### Finding the pressure that gives Cu3Au (Cu3Au type) a chosen volume per atom

The aim is to find the pressure at which the volume per atom of Cu3Au (Cu3Au type) reaches 12.208 Å³, within 0.040 Å³. Calculations with EAM in LAMMPS 22 Jul 2025 answer this. The search is restricted to 0, 5, 10, 15 and 20 GPa, since runs are possible at these settings alone.

Starting at 0 GPa, the calculation returns 13.027 Å³. The value obtained so far was too high. It is known that pressure lowers the volume per atom. The next run therefore used 5 GPa, on the side this points to. It gave 12.743 Å³. Following a straight line through the two latest results, the target should lie near 14.4 GPa. The run is made at 15 GPa and yields 12.308 Å³. The target has not yet been reached in this direction. Continuing to 20 GPa gives 12.130 Å³. The settings 15 GPa and 20 GPa are adjacent in the available range. The target, 12.208 Å³, falls between their results. Neither result is within the tolerance, so no setting meets the target. The nearest result comes from 20 GPa and is 12.130 Å³. Linear interpolation between the two places the target at about 17.8 GPa.